The search covers 11 crystals that contain gallium, with the aim of finding a transverse speed of sound of 2.63 km/s (tolerance 0.05 km/s). Candidates were calculated one after another with PET-OMAD-S in UPET. The candidates and their known values of mean atomic mass are given in the table below.

| candidate | mean atomic mass (u) |
|---|---|
| AlGa7Sb2As6 (R3) | 75.51 |
| GaSb (zinc blende) | 95.74 |
| GaAlSb2 (P-4m2) | 85.06 |
| GaAgSnS4 (I-4) | 60.65 |
| Al3GaSb4 (P-4m2) | 79.71 |
| Al2Ga2InP5 (Imm2) | 46.31 |
| GaAl3As4 (R3m) | 56.29 |
| GaN (zinc blende) | 41.87 |
| Ga2InAs2N (P3m1) | 69.69 |
| GaInSb2 (Ima2) | 107.02 |
| GaIn4As3N8 (P3m1) | 54.11 |

For crystals that contain gallium, earlier results indicate that the transverse speed of sound tends to be lower when the mean atomic mass is higher. This was used to select the next candidate. For Al2Ga2InP5, the first candidate, the calculated transverse speed of sound is 3.29 km/s. Too high. Moving to a higher mean atomic mass, the next candidate is Ga2InAs2N (69.69 u), which yields 1.98 km/s. Linear estimate: a mean atomic mass of about 58.09 u. Nearest remaining candidate: GaAl3As4, with 56.29 u. Result: 2.98 km/s. Connecting the last two results by a straight line gives a mean atomic mass of about 60.98 u for the target. The next candidate, GaAgSnS4 (60.65 u), gives 2.03 km/s. The search was stopped after four runs. According to the results so far and the rule used to select candidates, the sought crystal should have a mean atomic mass in the range 56.29 u to 60.65 u. No untried candidate lies in this range, and the closest value obtained was 2.98 km/s, for GaAl3As4.